Finding the pressure that sets the lattice parameter a of Au2SiP2 (Cmcm)

Goal: find the pressure that gives Au2SiP2 (Cmcm) a lattice parameter a of 3.1427 Å, to within 0.0040 Å. Each run is a PBE calculation in the unnamed code. Calculations exist for 0, 1.5, 3 and 4.5 GPa and for no other settings.

Starting at 3 GPa yields 3.1179 Å. So far the result is too low. We know that pressure usually shortens the lattice parameters. This points to 1.5 GPa, which gives 3.1441 Å. This is within the tolerance, so the search ends.